## Locating the biaxial strain in the (100) plane at which Sr10Si3Ge3 (F222) attains a prescribed volume per atom

This section follows a search for the biaxial strain in the (100) plane that gives Sr10Si3Ge3 (F222) a volume per atom of 30.7 Å³, within 0.1 Å³, the volume per atom being calculated with PBEsol in VASP 6.6.1. Only the settings -1.5, 0, +1.5 and +3 % are open to calculation, which means that the value in question has to be located within this fixed set.

We begin at 0 %, where the calculation gives 31.4 Å³.

It is known that stretching a crystal usually gives it more volume. With the current value too high, this fixes the side on which the search must continue, and the run with -1.5 % returned 30.7 Å³. The result falls within the tolerance of the target, and the search is complete after two runs.